Calculations with PET-MAD-S 1.6 in UPET 0.3.1 were used to find, among 10 crystals that contain strontium, one whose mean nearest-neighbour distance is 2.7417 Å, within 0.0500 Å. One candidate was calculated at a time.

Below, each candidate is given with its mean atomic mass, which was known in advance.

| candidate | mean atomic mass (u) |
|---|---|
| SrLaBi (I4/mmm) | 145.2 |
| Cs5Sr2As3 (I4/mmm) | 106.5 |
| Sr2Cu2SiGe (Pmm2) | 67.2 |
| SrNiO3 (P6_3/mmc) | 38.9 |
| SrBrF (P4/nmm) | 62.2 |
| NaSrAs (P-62m) | 61.8 |
| Sr2LiInSb2 (Pmn2_1) | 90.1 |
| Na2SrSiS4 (I-42m) | 36.2 |
| SrLa (Cmmm) | 113.3 |
| SrSiSb (R3) | 79.2 |

Among crystals that contain strontium, earlier results indicate that the mean nearest-neighbour distance is mostly larger where the mean atomic mass is higher. This served as a guide in the search.

1. For SrNiO3, the first candidate, the mean nearest-neighbour distance came out as 2.0292 Å.
2. Too low a result was obtained, and the next candidate, SrSiSb, was picked for its higher mean atomic mass of 79.2 u. Its result is 2.7883 Å.

This lies within the tolerance, and the search was stopped after two runs, with this crystal as the result.